I wanted to find, among 11 crystals that contain nitrogen, one with a density of 6.7 g/cm³ give or take 0.3 g/cm³. Each candidate was calculated in turn with SevenNet-0 in SevenNet 0.13.0. The table below gives the known mean atomic mass of each candidate.

\begin{tabular}{lr}
\hline
candidate & mean atomic mass (u) \\
\hline
Hf2MoN3 (P-3m1) & 82.5 \\
TaNb3N4 (Pmm2) & 64.5 \\
Sc4GaN5 (Immm) & 32.0 \\
Re2N (P6\_3/mmc) & 128.8 \\
TiSiGe2N4O2 (P1) & 30.9 \\
MoN (P6\_3mc) & 55.0 \\
La3Si2N3O4 (I-4m2) & 48.2 \\
Al5InN6 (Cm) & 27.8 \\
La2AsN (P4/mmm) & 91.7 \\
ZrHf2CN2 (Imm2) & 81.4 \\
Ta2NbN3 (P3) & 82.8 \\
\hline
\end{tabular}

For crystals that contain nitrogen, earlier results show that those with a higher mean atomic mass mostly have a higher density, so I used that to guide the choice. First I calculated ZrHf2CN2 and got 11.1 g/cm³. Since the value is too high, the next choice is La3Si2N3O4, whose mean atomic mass is lower at 48.2 u. The result is 6.7 g/cm³. This is the one, and the search ends here.